## Required strain along [1-100] under uniaxial stress for a given band gap of SiC (R3m)

I need the strain along [1-100] under uniaxial stress at which SiC (R3m) has a band gap of 2.27 eV, with a tolerance of 0.01 eV. To find it I ran GFN1-xTB calculations in tblite at several settings. I did not relax the structures in this step. They had been relaxed with PBEsol beforehand. Runs are available only at -2.4, -1.6, -0.8 and 0 %.

My first setting was 0 %, which gives 2.34 eV.

The first run was at the end of the setting range, and its value was too high. With only one direction left, I moved to −0.8 %, which gave 2.28 eV.

This is close enough to the target of 2.27 eV, and the search ends after two runs.